The target was a band gap of 1.84 eV for W3MoSe8 (single layer), within 0.02 eV, reached by varying the biaxial strain in its plane. The calculations used HSE06@PBE in GPAW. The geometries came from an earlier relaxation with r2SCAN. Runs were possible only at 0, +1, +2 and +3 %.

The search started at 0 %, which gave 1.96 eV. Since the opening run sat at the edge of the available settings and came out too high, only one direction was left to search. +1 % followed and returned 1.84 eV. This was close enough to 1.84 eV to end the search. In total it took two runs.